I look for a longitudinal speed of sound of 5.0 km/s, within 0.1 km/s, among 13 crystals of three elements. Each candidate is calculated separately with SevenNet-0 in SevenNet 0.13.0. Each candidate's mean nearest-neighbour distance, taken from earlier calculations, is shown below.

| candidate | mean nearest-neighbour distance (Å) |
|---|---|
| ZnCuO2 (P4/mmm) | 2.1197 |
| Au2PdPt (P2/m) | 2.8616 |
| Nb3RuO8 (R-3) | 2.0516 |
| Ba3SiS (Pm-3m) | 3.1847 |
| HfZn3Ga3 (R-3m) | 2.8032 |
| Nb6GaPb (Pm-3) | 2.6471 |
| Ca4HfO6 (R-3c) | 2.1871 |
| Hf2TiC3 (I4/mmm) | 2.2392 |
| Co3Ni3Mo2 (P4mm) | 2.5269 |
| Mg3CdO4 (P2/m) | 2.1669 |
| Hf4C3O (R-3m) | 2.2552 |
| Na6BiAs (P-6m2) | 3.0440 |
| Zr3Cu4Pb2 (P-62m) | 2.6138 |

Earlier results for crystals of three elements show that those with a larger mean nearest-neighbour distance mostly have a lower longitudinal speed of sound. I use this to choose candidates.

1. The first calculation, for Hf4C3O, gives 5.4 km/s.
2. That is above the target. Next is Co3Ni3Mo2, with a larger mean nearest-neighbour distance of 2.5269 Å. Result: 6.0 km/s.
3. Against expectation, Co3Ni3Mo2 ends up further from the target. Other things besides the mean nearest-neighbour distance matter. I carry on. To bring the result down, we choose HfZn3Ga3, whose mean nearest-neighbour distance is larger at 2.8032 Å. The calculation gives 3.9 km/s.
4. A linear estimate gives a mean nearest-neighbour distance of about 2.6585 Å. Among the remaining candidates, Nb6GaPb is closest with 2.6471 Å. It gives 5.0 km/s.

This is the crystal I was looking for.